To find the biaxial strain in the (001) plane that brings the mean nearest-neighbour distance of Mn3Ga2Co6Si (I4/mmm) to 2.4086 Å within 0.0007 Å, a series of PBEsol calculations was run in VASP. Calculations are, however, available only at -1, -0.5, 0, +0.5 and +1 %, so the answer must be drawn from these settings alone.

We begin at +0.5 %, which gives 2.4151 Å. It is known that stretching a crystal usually moves its atoms apart. As the result obtained so far is too high, the search moves accordingly to 0 %, where the value is 2.4116 Å. A straight line through the last two runs reaches the target at about -0.43 %. The nearest available setting is -0.5 %, which gives 2.4084 Å. With the target met to within the tolerance, nothing further is required.